This search goes through 11 crystals that contain beryllium looking for an effective hole mass of 0.59 mₑ, within 0.02 mₑ. We run r2SCAN in GPAW 26.7.0 on one candidate at a time. For each candidate, the band gap is known from calculations done before. The values are:

| candidate | structure | band gap (eV) |
|---|---|---|
| Be7HgTe8 | Pm | 1.475 |
| BeCdSn2As4 | I-42m | 0.307 |
| ZnBeGeSnP4 | I-4 | 1.232 |
| BeS | wurtzite | 4.118 |
| Be4HgTe5 | I-4 | 2.167 |
| BeS | zinc blende | 3.604 |
| BeGeAs2 | I-42d | 0.931 |
| Be5HgTe6 | Cm | 1.981 |
| ZnBe2F6 | C222 | 6.646 |
| ZnBe5Cd3Hg3S12 | P31m | 1.238 |
| BeCdSeS | P3m1 | 1.562 |

For crystals that contain beryllium, past results suggest that a larger effective hole mass usually comes with a larger band gap. We pick candidates with that in mind. The first candidate is BeCdSeS, and it gives 0.44 mₑ. Too low. Going to a larger band gap, we tried Be5HgTe6 (1.981 eV) and got 0.30 mₑ. Contrary to the rule of thumb, Be5HgTe6 took us further from the target. Clearly the band gap doesn't decide everything, and the search goes on. Since we fell short, the next candidate is Be4HgTe5, whose band gap is larger at 2.167 eV. It comes out at 0.30 mₑ. To bring the value up to the target, we chose a crystal with a larger band gap, namely BeS (zinc blende) at 3.604 eV. The result is 0.47 mₑ. Drawing a straight line through the two latest results, the target should sit at a band gap of roughly 4.618 eV. Among those left, BeS (wurtzite) is nearest at 4.118 eV. Its result is 0.59 mₑ. This crystal meets the target of 0.59 mₑ, which completes the search.